**Adjusting the pressure to obtain a chosen volume per atom for NiPtSi (half-Heusler)**

Using the unnamed code with PBE, runs at several settings were made to find the pressure at which the volume per atom of NiPtSi (half-Heusler) is 14.7 Å³, within 0.1 Å³. Only the settings 0, 5, 10, 15 and 20 GPa were available for the runs.

A first run was made at 15 GPa and gave 13.7 Å³.

Physics gives a clear hint here: pressure lowers the volume per atom. With the value too low, the next setting to try was 5 GPa, and it produced 14.4 Å³.

From a linear estimate based on the last two runs, the target should be reached at about 0.7 GPa. Running at the nearest available setting, 0 GPa, gives 14.8 Å³.

Finally, 0 GPa gives 14.8 Å³, meeting the target of 14.7 Å³ after three runs.